# Locating a prescribed volume per atom within crystals of 5 elements

Which of 15 crystals of 5 elements has a volume per atom of 23.48 Å³, within 0.70 Å³? The volume per atom is calculated with PET-OMAD-S in UPET, one candidate at a time. Candidates, with their mean atomic mass as already known:

```json
[
  {"candidate": "Al2Ga2AsPN2", "structure": "P2", "mean atomic mass (u)": 41},
  {"candidate": "MgAg2SnTe3S", "structure": "Cc", "mean atomic mass (u)": 97},
  {"candidate": "TiTa2WSi4Ge4", "structure": "C222", "mean atomic mass (u)": 83},
  {"candidate": "Rb2Hf2Au2PN3", "structure": "Fmm2", "mean atomic mass (u)": 99},
  {"candidate": "HfSiGe3SnN8", "structure": "Pm", "mean atomic mass (u)": 47},
  {"candidate": "ScAlGaInN4", "structure": "P1", "mean atomic mass (u)": 39},
  {"candidate": "AlGa2In2As3P2", "structure": "Cm", "mean atomic mass (u)": 68},
  {"candidate": "ZrHf2Si2GeN8", "structure": "C2", "mean atomic mass (u)": 49},
  {"candidate": "Al2Ga2InAs3P2", "structure": "Pm", "mean atomic mass (u)": 59},
  {"candidate": "Ti2TaNbMo2Si12", "structure": "C2", "mean atomic mass (u)": 50},
  {"candidate": "CuAgHgSnS4", "structure": "I-4", "mean atomic mass (u)": 77},
  {"candidate": "Al4GaIn3As2P6", "structure": "Cm", "mean atomic mass (u)": 54},
  {"candidate": "CaAlInTe2S2", "structure": "C2", "mean atomic mass (u)": 72},
  {"candidate": "Sr3Zn6Sb3As2P", "structure": "P31m", "mean atomic mass (u)": 80},
  {"candidate": "ZnCd2HgSe2S2", "structure": "P3m1", "mean atomic mass (u)": 89}
]
```

For crystals of 5 elements, earlier results link a higher mean atomic mass to a larger volume per atom in most cases. Candidates are chosen with this in mind.

The first candidate is CuAgHgSnS4. Its volume per atom comes out as 22.28 Å³. Too low. A crystal with a higher mean atomic mass is chosen, Sr3Zn6Sb3As2P (80 u), and gives 23.71 Å³. This matches 23.48 Å³ within the tolerance. The search ends here.